For Zn2Cd2TeSe3 (Cm), the biaxial strain in the (001) plane is sought that brings the mean nearest-neighbour distance to 2.556 Å, within 0.002 Å, using SevenNet-0 calculations in SevenNet 0.13.0. Only the settings -4.5, -3, -1.5 and 0 % can be computed.

Run one, at -4.5 %: 2.546 Å. It is known that stretching a crystal usually moves its atoms apart. The value so far is too low, so the search continues with -1.5 %, which yields 2.568 Å. Drawing a straight line through the last two points puts the target near -3.1 %. At -3 %, the nearest available setting, the value is 2.557 Å. The result lies close enough to 2.556 Å, within the tolerance, and the search is complete.